## Exercise: finding a wanted density among crystals of space group Cmmm that contain tungsten

Our target is a density of 15.301 g/cm³, with a tolerance of 0.400 g/cm³. The candidates are 12 crystals of space group Cmmm that contain tungsten. We compute their densities one by one with LDA in VASP 6.6.1.

The mean atomic mass of each candidate is already known. It is listed below.

```
candidate  mean atomic mass (u)
Hf2VWO8                    60.0
TaNbW2O8                   64.1
Zr2W                      122.1
TiW                       115.9
NbW5                      168.7
CrWSi4                     58.0
TaNbW2S8                   74.8
Hf2TiWO8                   59.7
Hf2NbWO8                   63.5
NbW                       138.4
TaW                       182.4
TaNbW2Se8                 106.1
```

Earlier results give us a guide for crystals of space group Cmmm that contain tungsten. The mean atomic mass and the density mostly rise together in them. So a higher mean atomic mass points to a higher density.

The first candidate is TaNbW2O8. Its density comes out as 9.505 g/cm³.

The result falls short of the target. The next candidate should have a higher mean atomic mass. We take Zr2W, whose mean atomic mass is 122.1 u, and obtain 10.700 g/cm³.

Too low. Next comes NbW5, with a higher mean atomic mass of 168.7 u. It yields 17.801 g/cm³.

A linear estimate from the last two results suggests a mean atomic mass of about 152.3 u. Among those left, NbW is nearest, at 138.4 u. Its result is 14.214 g/cm³.

Consider the range that the search rule and the earlier results allow. The wanted mean atomic mass lies between 138.4 u and 168.7 u. We check the untried candidates against this range. None of them falls inside it. The best result remains 14.214 g/cm³, obtained for NbW.